# Selecting among crystals of three elements by band gap

Among 13 crystals of three elements, one with a band gap of 3.60 eV, to within 0.20 eV, is sought. Each candidate is calculated in turn with PBEsol+U in Quantum ESPRESSO 7.5. The table lists the mean nearest-neighbour distance of each candidate from earlier calculations.

```
candidate  structure  mean nearest-neighbour distance (Å)
Zr3SiO8        P-43m                                 1.90
InCuO2      P6_3/mmc                                 1.93
BaTiO3          P3m1                                 2.12
TiGeO4          P321                                 1.77
BaTiTe3         P3m1                                 2.95
Mg4ZnO5         I4/m                                 2.10
TiGeO4         F-43m                                 1.75
SnSiO4         F-43m                                 1.66
MgZnO2         P-4m2                                 1.97
MgZnO2          Cmmm                                 1.95
ZnHg3Te4        Amm2                                 2.74
InCuO2          R-3m                                 1.93
TiSiO4         F-43m                                 1.65
```

For crystals of three elements, earlier results link the mean nearest-neighbour distance to the band gap: where the mean nearest-neighbour distance is larger, the band gap is mostly smaller. The choice of candidates follows this.

The first candidate is BaTiO3, with a band gap of 2.31 eV. With the value too low, the next candidate is TiGeO4 (P321), with a smaller mean nearest-neighbour distance (1.77 Å). It yields 3.78 eV. This is the crystal that was looked for, and the search ends.